The question is which strain along [001] under uniaxial stress gives YTaGe2O8 (I-4m2) a volume per atom of 12.129 Å³, to within 0.010 Å³, and it is answered by PBEsol calculations in GPAW 26.7.0. Calculations are available only at 0, +1.5, +3 and +4.5 %, so the answer has to be chosen from among these settings.

The search opens with a run at 0 %, which gives 11.931 Å³. We know that stretching a crystal usually gives it more volume. With the value so far too low, this tells us to continue with +1.5 %, and that run yields 11.995 Å³. A linear estimate based on the last two runs gives about +4.6 %. The nearest possible setting, +4.5 %, yields 12.130 Å³. With this result inside the tolerance, the search is finished.